# Exercise: tuning the lattice parameter a of GaN (wurtzite) through the share of Ga replaced by Al

Our target is a lattice parameter a of 3.106 Å for GaN (wurtzite), with a tolerance of 0.005 Å. The quantity to vary is the share of Ga replaced by Al. Calculations are done with PBEsol+D3(BJ) in GPAW. Runs are possible only at the settings 0, 33.3, 66.7, 83.3 and 100 %.

We begin at 33.3 %. The result is 3.173 Å. This is too high. One run alone does not tell us which way to go, so we try 83.3 %. It gives 3.120 Å. A linear estimate from the last two runs gives about 97 %. The nearest setting we can use is 100 %. There the value is 3.104 Å. This is within the tolerance. The search ends here.